We now seek, among 11 crystals of space group R3m, a crystal with a volume per atom of 12.6 Å³, allowing 0.6 Å³. The volume per atom is obtained with PBEsol in the unnamed code for one candidate after another.

Before any calculation, we have the mean atomic mass of each candidate, as listed below.

| candidate | mean atomic mass (u) |
|---|---|
| Nb3AlRu8 | 92.9 |
| SiGe3PbC5 | 51.3 |
| AlGaIn2N4 | 47.8 |
| InTlPN | 91.0 |
| Si3Ge3Sn2C2 | 56.4 |
| Al4HgAs4Se | 68.7 |
| Ga2In2Bi2SbAs | 123.0 |
| Ti3AlRu8 | 81.6 |
| Ti2VMo2N5 | 40.9 |
| ZnPbSeS | 95.9 |
| Fe3PO7 | 28.2 |

Among crystals of space group R3m, a higher mean atomic mass has mostly gone together with a larger volume per atom in earlier results, and the search makes use of this.

First we calculate Ti3AlRu8, which gives 14.8 Å³. The result lies above the target. We therefore turn to a crystal with a lower mean atomic mass, namely Al4HgAs4Se (68.7 u), and obtain 23.8 Å³. With Al4HgAs4Se the value moved the wrong way. The mean atomic mass guides the search, but it does not decide everything, and we carry on. To bring the value down, we move to a lower mean atomic mass and take Ti2VMo2N5, at 40.9 u. The calculation gives 9.3 Å³. Joining the last two results by a straight line, we expect the target at a mean atomic mass of about 47.2 u. Among those left, AlGaIn2N4 (47.8 u) is nearest and gives 13.1 Å³. This crystal is therefore the one we were looking for.